GdCo2Si2 (I4/mmm): adjusting strain along [001] under uniaxial stress to reach a given volume per atom

For GdCo2Si2 (I4/mmm) I look for the strain along [001] under uniaxial stress that brings the volume per atom to 15.12 Å³ within 0.01 Å³. The runs are MACE-MPA-0 calculations done in MACE 0.3.16. I can only run calculations at the following settings: -2.4, -1.2, 0, +1.2 and +2.4 %.

I start at 0 % and obtain 14.97 Å³. With the value too low at this point, I use the fact that stretching a crystal usually gives it more volume. Accordingly I run +1.2 % next, which gives 15.05 Å³. From the last two runs, a straight line points to about +2.2 %. At +2.4 %, the nearest available setting, the result is 15.12 Å³. This meets the target of 15.12 Å³ within the tolerance, so no further run is needed.